I am looking for the biaxial strain in the (001) plane at which the volume per atom of Ga2AsP (P-4m2) comes to 21.4 Å³ (within 0.1 Å³), using PW91 in Quantum ESPRESSO. My runs are restricted to -4.5, -3, -1.5 and 0 %.

I started at 0 %, which gives 22.2 Å³.

The value so far was too high. Since stretching a crystal usually gives it more volume, I moved to -1.5 %, on the side this points to, and obtained 21.8 Å³.

Fitting a line to the last two runs puts the target at about -3.0 %, so I went to -3 % as the nearest setting. It gives 21.4 Å³.

This is within the tolerance, so I stopped the search after three runs.